The task is to find the number of layers at which MoS2 (P6_3/mmc) has a band gap of 1.598 eV, allowing a deviation of 0.030 eV. To do so, we perform calculations with rVV10 in the unnamed code. Only the settings 1, 2, 3 and 4 layers are available for the calculations.

We begin at 3 layers and obtain 1.034 eV. The value is below the target, but one run alone does not show which way to move. A second run at 1 layer yields 1.597 eV. The value agrees with the target of 1.598 eV within the tolerance, which concludes the search after two runs.